The aim is to find, among 15 crystals of space group R3m, a crystal whose band gap is 1.372 eV to within 0.100 eV. Candidates are calculated one after another using PBE in Quantum ESPRESSO. The geometries were not optimised in these runs but taken from relaxations performed with PBEsol. For all candidates, the mean atomic mass is available in advance, as follows.

```
candidate	mean atomic mass (u)
HfTiPb2O6	73.68
AlMo2Si2N5	34.51
AlInAs2	72.91
Pb2TeSe	155.24
In3B2As5	74.07
Mg5SeS4	32.87
SiGe	50.36
AlInP2	50.94
Ga5As4P	67.93
ScAlMgO4	22.89
Hg2SeS	128.05
Cs2Rb2Au7Sn2	157.92
Mg3Hg2SeS4	68.13
Zn3Be2SeS4	42.14
Mg2AsI	62.61
```

For crystals of space group R3m, previous results indicate that the band gap is mostly smaller where the mean atomic mass is higher. The choice of candidates is guided accordingly.

1. Calculation begins with Zn3Be2SeS4, which gives 2.833 eV.
2. The result is too high, so a crystal with a higher mean atomic mass is taken next: In3B2As5, with a mean atomic mass of 74.07 u. It gives 0.000 eV.
3. The straight line through the two most recent results reaches the target near a mean atomic mass of 58.61 u. Mg2AsI, with 62.61 u, is the closest candidate left. Its result is 0.786 eV.
4. A straight line through the last two results puts the target at a mean atomic mass of about 54.07 u. Of the remaining candidates, AlInP2 comes closest (50.94 u), and it gives 1.386 eV.

This crystal therefore meets the requirement, and the search concludes after four runs.